Which biaxial strain in the (0001) plane yields the wanted density in LaPt5 (P6/mmm)

At what biaxial strain in the (0001) plane does the density of LaPt5 (P6/mmm) reach 16.776 g/cm³, within 0.060 g/cm³? Calculations with PBE in CP2K answer this. Calculations can be done for -3, -1.5, 0, +1.5 and +3 % and for no other setting.

A first calculation at 0 % gives 16.145 g/cm³. So far the result is too low. We know that stretching a crystal usually lowers its density. That points to −1.5 %, which gives 16.461 g/cm³.

The linear estimate from the last two runs is about −3.0 %. We take −3 %, the nearest available, and obtain 16.782 g/cm³. The target is 16.776 g/cm³, and this result lies within the tolerance. We stop here.